For AlGaIn2As4 (Pmm2), the share of As replaced by P was sought at which the transverse speed of sound equalled 2.801 km/s to within 0.030 km/s. All runs used PBE in VASP. No runs could be made outside the settings 0, 25, 50, 75 and 100 %.

Run one was done at 100 % and gave 3.118 km/s. The search started from an end setting, where the value was found to be too high. This left settings on one side only. 75 % followed and yielded 2.950 km/s.

The last two runs, joined by a straight line, indicated about 53 %. At 50 %, the closest available, the result was 2.793 km/s. That value lay within the tolerance, and the search was closed.